The mean nearest-neighbour distance of LaScFe4 (F-43m) as a function of strain along [001] under uniaxial stress: locating a target value

At what strain along [001] under uniaxial stress does the mean nearest-neighbour distance of LaScFe4 (F-43m) reach 2.631 Å, to within 0.001 Å? We answer this with PBEsol calculations in VASP. Calculations are available only at 0, +1, +2 and +3 %, so the answer has to be one of these settings.

At 0 %, the starting point, the result is 2.640 Å. Starting from the end of the range gave a value that was too high. That leaves settings on one side only. With +1 % the result is 2.631 Å. The result is therefore acceptable and no further runs are needed.